Among 9 crystals that contain magnesium, we seek one whose density is 4.3 g/cm³, to within 0.1 g/cm³. Runs in the unnamed plane-wave code with PBEsol give the density candidate by candidate. For every candidate, the mean atomic mass is known in advance:

```
candidate          structure  mean atomic mass (u)
MgZn4S5                  R3m                  44.6
BaMg3Nb2Al2O12          I4mm                  32.1
MgCd2Hg3S6                Cm                  86.9
MgSiSb2                I-42d                  74.0
Mg4As2Se               P-6m2                  46.6
MgZnSn          half-Heusler                  69.5
Mg2Cd2HgTe5               C2                 111.2
Mg2CuHg3O6              C2/m                  67.5
MgS                      R3m                  28.2
```

The choice follows a trend seen in earlier results for crystals that contain magnesium. Those with a higher mean atomic mass mostly have a higher density.

We start with Mg2Cd2HgTe5. Its density comes out as 5.4 g/cm³. Since the value is too high, we choose MgCd2Hg3S6, whose mean atomic mass is lower at 86.9 u. Its result is 5.9 g/cm³. The rule of thumb fails for MgCd2Hg3S6, whose result lies further from the target. Other factors than the mean atomic mass matter too. Since the value is too high, we choose Mg2CuHg3O6, whose mean atomic mass is lower at 67.5 u. Its result is 8.6 g/cm³. The result for Mg2CuHg3O6 moves away from the target, against the rule of thumb, so the mean atomic mass does not decide everything. Since the value is too high, we choose BaMg3Nb2Al2O12, whose mean atomic mass is lower at 32.1 u. Its result is 4.3 g/cm³. This crystal meets the target of 4.3 g/cm³. The search ends after four runs.